The goal is a maximum zone-centre phonon frequency without LO shift of 421.0 cm⁻¹ for SiGe2 (Imm2), within 2.0 cm⁻¹. The setting varied is the pressure. Calculations use LDA in CP2K. The available settings are limited to 0, 2, 4 and 8 GPa.

Run one uses 0 GPa. It yields 410.6 cm⁻¹. An extreme setting was used first. Its result is too low. This leaves the settings on one side only. The workflow selects 2 GPa from them and obtains 421.3 cm⁻¹. The result is close enough to the target. The search finishes after two runs. From the runs, the setting for exactly 421.0 cm⁻¹ is estimated at about 1.94 GPa by interpolation.